Calculations with PBEsol, run in VASP, were set up to find the pressure at which the lattice parameter a of MgTiO3 (R-3c) reached 5.14 Å, give or take 0.01 Å. Only a fixed set of settings was available for the simulations: 0, 3, 6 and 12 GPa.

A first calculation at 0 GPa yielded 5.17 Å. The value so far was too high. Since pressure usually shortens the lattice parameters, the next run used 3 GPa, which gave 5.16 Å. That step went the right way but not far enough, so the next run was at 12 GPa, further on. It gave 5.10 Å. A straight line through the last two runs reached the target at about 6.0 GPa. The nearest available setting was 6 GPa, which gave 5.14 Å. This result fell within the tolerance, so no further runs were needed. In all, the search took four runs.